So here's the problem: for Ca3PbF8 (Pm-3m), what biaxial strain in the (001) plane gives a maximum zone-centre phonon frequency without LO shift of 384.49 cm⁻¹, to within 0.70 cm⁻¹? We'll work it out with PBEsol calculations in the unnamed code. Runs exist for -0.8, 0, +0.8 and +1.6 %. Those are the only settings we can pick from.

So first we try 0 %. That gives 389.64 cm⁻¹.

That's over the target, and a single run doesn't show the direction. So we try +1.6 %, and that gives 380.66 cm⁻¹.

Using a straight line through the two latest runs, we'd expect the target at about +0.92 %. We run the nearest setting, +0.8 %, and get 384.97 cm⁻¹.

So the result falls within the tolerance, and the search is finished after three runs.